**Search over strain along [111] under uniaxial stress for the mean nearest-neighbour distance of InP (zinc blende)**

The question is which strain along [111] under uniaxial stress brings the mean nearest-neighbour distance of InP (zinc blende) to 2.548 Å, within 0.001 Å. It is answered with PBEsol in VASP. The data set covers -2.4, -1.2, 0, +1.2 and +2.4 % and no other settings.

Run 1 is at 0 %. The result is 2.546 Å. The current value is too low. The next setting is +1.2 %, because stretching a crystal usually moves its atoms apart. The result is 2.548 Å. The target is met within the tolerance. The search ends after two runs.